### On the electron affinity of films with (010) faces that contain oxygen and the choice of a crystal with a set value

The question is which of 10 films with (010) faces that contain oxygen has an electron affinity of 1.66 eV, within 0.20 eV. The electron affinity is calculated with LDA in VASP 6.6.1, one candidate at a time. The candidates and their band gap, as known from earlier calculations, are set out below.

| candidate | crystal structure | film | band gap (eV) |
|---|---|---|---|
| V2O5(010) | Pmmn | 5.8 Å | 1.02 |
| ZrTiO4(010) | Pc | 4.9 Å | 3.29 |
| La2YScO6(010) | Cm | 3.7 Å | 3.14 |
| LuTaO4(010) | Pc | 5.0 Å | 4.00 |
| Mg4CdO5(010) | Immm | 4.3 Å | 2.26 |
| HfSiO4(010) | Cmmm | 12.9 Å | 1.49 |
| ZrTi3O8(010) | Cmmm | 9.8 Å | 1.51 |
| Sr3Ca2O5(010) | C2/m | 3.5 Å | 2.12 |
| TiSiO4(010) | Cmmm | 12.5 Å | 1.00 |
| Nb2O5(010) | Pmmn | 12.8 Å | 0.97 |

For films with (010) faces that contain oxygen, earlier calculations indicate that the electron affinity is mostly smaller where the band gap is larger. The search made use of this.

The first candidate is Nb2O5(010), whose electron affinity comes out as 5.05 eV.

Since the value exceeds the target, the next candidate is La2YScO6(010), whose band gap is larger at 3.14 eV. Its result is 1.70 eV.

This crystal is therefore the one that was sought, and the search ended there.